Setting the volume per atom of KMgH3 (cubic perovskite) through control of biaxial strain in the (001) plane

For KMgH3 (cubic perovskite), the biaxial strain in the (001) plane is sought at which the volume per atom comes to 13.12 Å³, with a tolerance of 0.02 Å³. Each run uses PBE+D3 as implemented in SIESTA. The available runs are restricted to the settings -0.75, 0, +0.75 and +1.5 %.

A first calculation at 0 % gives 12.97 Å³. As the current value is too low and stretching a crystal usually gives it more volume, the search moves to +0.75 %. The result there is 13.11 Å³. This meets the target within the tolerance, and the search is concluded.